PBEsol+D3 calculations in SIESTA, one candidate at a time, seek a minimum direct gap of 1.45 eV (within 0.05 eV) among 12 crystals that contain indium. The crystal structures were relaxed beforehand with PBEsol. The mean atomic mass of each candidate is already known:

<table>
<tr><th>candidate</th><th>structure</th><th>mean atomic mass (u)</th></tr>
<tr><td>InAgS2</td><td>I-42d</td><td>72</td></tr>
<tr><td>Al2InN3</td><td>P3m1</td><td>35</td></tr>
<tr><td>Al3In3As2P4</td><td>Cm</td><td>58</td></tr>
<tr><td>Al2GaIn2As5</td><td>R3m</td><td>73</td></tr>
<tr><td>Al3Ga2InN6</td><td>P3m1</td><td>35</td></tr>
<tr><td>AlIn3P4</td><td>P3m1</td><td>62</td></tr>
<tr><td>GaInO3</td><td>C2/m</td><td>47</td></tr>
<tr><td>AlGa5In2P8</td><td>P3m1</td><td>53</td></tr>
<tr><td>Al3Ga2InP6</td><td>Cm</td><td>43</td></tr>
<tr><td>AlGaInSb3</td><td>Imm2</td><td>96</td></tr>
<tr><td>Ga5InN6</td><td>R3</td><td>46</td></tr>
<tr><td>Al3In2SbAs4</td><td>R3m</td><td>73</td></tr>
</table>

Earlier results for crystals that contain indium show that a higher mean atomic mass mostly goes with a smaller minimum direct gap. This guides the choice among the candidates.

The search starts with Al3Ga2InP6, whose minimum direct gap comes out as 1.61 eV. Too high, hence a higher mean atomic mass. Ga5InN6, at 46 u, gives 1.43 eV. The value falls inside the tolerance, so the search stops with this crystal.